Determination of the pressure that yields a prescribed density in SrS (rock salt)

At which pressure does the density of SrS (rock salt) come to 3.69 g/cm³, within 0.02 g/cm³? This is determined below with PET-OMat-S in UPET. The settings considered here are restricted to 0, 2, 4, 6 and 8 GPa.

At 0 GPa, a value of 3.57 g/cm³ is obtained. It is known that pressure raises the density. With the current value too low, the calculation was therefore repeated at 2 GPa, which yielded 3.70 g/cm³. With this value, the target of 3.69 g/cm³ is met within the tolerance, so the search was ended after two runs.